The aim is to find, among 11 crystals of space group I4/mmm, a crystal whose bulk modulus equals 168.1 GPa to within 7.0 GPa. Candidates are evaluated successively by MACE-MPA-0 calculations with MACE.

Earlier calculations provide the volume per atom for every candidate, as summarised in the following table.

```json
[
  {"candidate": "Ti2Nb2CN3", "volume per atom (Å³)": 10.3},
  {"candidate": "K2Na2HCl3", "volume per atom (Å³)": 26.3},
  {"candidate": "K5Sr2Sb3", "volume per atom (Å³)": 41.9},
  {"candidate": "Sc2TeO2", "volume per atom (Å³)": 16.3},
  {"candidate": "FeNi2Pd", "volume per atom (Å³)": 12.4},
  {"candidate": "V8Au", "volume per atom (Å³)": 13.8},
  {"candidate": "CsRbK2Nb4O12", "volume per atom (Å³)": 13.8},
  {"candidate": "Sc3Al2N5", "volume per atom (Å³)": 10.5},
  {"candidate": "Mg8Si2GeSn", "volume per atom (Å³)": 22.6},
  {"candidate": "Na5In3O4", "volume per atom (Å³)": 17.4},
  {"candidate": "Zr2N2O", "volume per atom (Å³)": 18.3}
]
```

Earlier results for crystals of space group I4/mmm show that those with a larger volume per atom mostly have a lower bulk modulus. This tendency guides the choice of candidates. Calculation of the bulk modulus of Sc3Al2N5, the first candidate, gives 203.0 GPa. The result being too high, the search proceeds to V8Au, whose volume per atom of 13.8 Å³ is larger. It returns 168.4 GPa. Accordingly, this is the crystal in question, and the search ends here.